This search covers 12 crystals of four elements and looks for an effective hole mass of 0.33 mₑ within 0.05 mₑ, using PBE+D3(BJ) as implemented in the unnamed code for one candidate after another.

From earlier calculations we already know the band gap of every candidate. Here they are:

```
candidate            band gap (eV)
KLiH2O2 (C2)                  3.40
Zr3Hf4TiS16 (P-3m1)           0.41
La3YI4O4 (I4mm)               3.25
Ga12Te9SeS2 (P31m)            0.40
ZrHf3P4I4 (P3m1)              1.46
HfSnSe2S2 (Cm)                0.62
Ti3Br4Cl2F6 (C2/m)            0.72
Sb2PI2Cl (Pmc2_1)             0.48
In3TeSeS (Cm)                 0.38
Mo3TeSeS4 (Cm)                0.70
Sc2TeSeS (R3m)                0.92
AlGa3Te2Se2 (P3m1)            0.56
```

Earlier results tell us that for crystals of four elements, the effective hole mass is mostly larger when the band gap is larger. That guides the choice here.

1. Our first calculation is for AlGa3Te2Se2: 0.19 mₑ.
2. Too low. The next candidate is Mo3TeSeS4, with a larger band gap of 0.70 eV, and it gives 0.90 mₑ.
3. The result is above the target. We move to a smaller band gap and pick HfSnSe2S2 (0.62 eV), which gives 0.30 mₑ.

That is within the tolerance, so this is the crystal we were looking for.